## Control of the uniaxial stress of Zr3HfN4 (C2/m) through the strain along [100] under uniaxial stress

Calculations with SevenNet 0.13.0 at the SevenNet-l3i5 level were used to find the strain along [100] under uniaxial stress for which the uniaxial stress of Zr3HfN4 (C2/m) lies within 0.40 GPa of -3.75 GPa. I could run the calculations only at the following settings: -1.5, -0.75, +0.75 and +1.5 %.

A first run at +1.5 % resulted in 3.79 GPa.

It is known that more stretching needs more tensile stress. Because the current value was too high, this pointed to -0.75 % as the next setting, and the run there gave -1.91 GPa.

The last two runs, joined by a straight line, point to about -1.48 %. I therefore calculated at -1.5 % and obtained -3.84 GPa.

With this value inside the tolerance, I ended the search, having made three runs.